## Crystals that contain tellurium: search by effective hole mass

Target: an effective hole mass of 0.452 mₑ ± 0.020 mₑ, among 12 crystals that contain tellurium. Each effective hole mass is calculated individually with PBE in GPAW. Earlier calculations give the following values of minimum direct gap for the candidates.

| candidate | minimum direct gap (eV) |
|---|---|
| CaZnCdTe3 (P3m1) | 0.882 |
| ZnCd2Te2Se (I-4m2) | 0.554 |
| Mg2Zn2TeSe3 (Fmm2) | 1.551 |
| Ba3Te2Se (P-6m2) | 2.133 |
| LiSbTe2 (R-3m) | 0.731 |
| Sc2Sb2Te5Se (Pm) | 0.916 |
| Y2MgTe4 (P-6m2) | 1.121 |
| Sb2As2Te5Se (Pm) | 0.386 |
| Mg2ZnTe2S (P3m1) | 0.584 |
| Zn6Te3SeS2 (P31m) | 0.349 |
| BiSbTe2S (C2/m) | 0.417 |
| BeCd3Te2Se2 (P3m1) | 0.428 |

In earlier results for crystals that contain tellurium, the effective hole mass is mostly larger where the minimum direct gap is larger. The search relies on this within these crystals.

We start with ZnCd2Te2Se. Its effective hole mass comes out as 0.144 mₑ. The result is below the target. We move to a larger minimum direct gap and try Mg2Zn2TeSe3 (1.551 eV), which gives 0.343 mₑ. A straight line through the last two results puts the target at a minimum direct gap of about 2.097 eV. Of the remaining candidates, Ba3Te2Se comes nearest (2.133 eV) and gives 0.451 mₑ. This is the crystal the search was looking for.